**Search over strain along [0001] under uniaxial stress for a given maximum zone-centre phonon frequency without LO shift of InAlN2 (R-3m)**

Aim: find the strain along [0001] under uniaxial stress at which the maximum zone-centre phonon frequency without LO shift of InAlN2 (R-3m) reaches 617.5 cm⁻¹, within 0.9 cm⁻¹. Calculations with LDA in VASP answer this. Runs are possible only at 0, +0.75, +1.5 and +2.25 %.

Run 1 is at 0 %. It gives 623.1 cm⁻¹.

Run 1 was at an end of the available range. The value was too high. The search continues on the one remaining side. Setting +0.75 % gives 617.5 cm⁻¹. At +0.75 %, the result is 617.5 cm⁻¹. The target is met after two runs.